The question was at which biaxial strain in the (10-10) plane the density of HfTiVN3 (P3m1) reaches 8.760 g/cm³, within 0.020 g/cm³. I answered it with PET-OMat-S calculations in UPET. The setup allows runs at -1.6, -0.8, 0, +0.8 and +1.6 %, but not at any other setting.

The first run, at 0 %, gave 8.730 g/cm³. With the current value too low, and given that stretching a crystal usually lowers its density, the sensible next step was -1.6 %. It produced 8.899 g/cm³. The results at -1.6 % and 0 % bracket the target, so -0.8 % came next. That gave 8.813 g/cm³. Neither of the adjacent settings -0.8 % and 0 % gets within the tolerance, although 8.760 g/cm³ lies between what they give. The best of them is 0 %, with 8.730 g/cm³. By linear interpolation the target would be reached at about -0.29 %, which is not one of the available settings.